Selecting one of the crystals of space group R3m by its maximum zone-centre phonon frequency without LO shift

Among 8 crystals of space group R3m, I looked for one with a maximum zone-centre phonon frequency without LO shift of 749 cm⁻¹ within 10 cm⁻¹, calculating the maximum zone-centre phonon frequency without LO shift with PBE in GPAW for one candidate at a time.

Earlier calculations provide the mean nearest-neighbour distance for each of the candidates. These values are collected in the table below.

| candidate | mean nearest-neighbour distance (Å) |
|---|---|
| ScAlSb2 | 2.735 |
| KNbO3 | 2.059 |
| NbGaC2 | 2.026 |
| KNbS3 | 2.510 |
| Na2Li2TeSe | 2.845 |
| Mg2AsBr | 2.580 |
| InAlSb2 | 2.732 |
| KNbSe3 | 2.646 |

For crystals of space group R3m, previous results indicate that the maximum zone-centre phonon frequency without LO shift is mostly lower when the mean nearest-neighbour distance is larger. This guided my selection.

The first candidate was ScAlSb2, for which I obtained a maximum zone-centre phonon frequency without LO shift of 283 cm⁻¹.

The result lies below the target, which calls for a smaller mean nearest-neighbour distance. I took NbGaC2, at 2.026 Å, and its calculation gave 745 cm⁻¹.

This agrees with 749 cm⁻¹ within the tolerance, so no further candidates needed to be examined.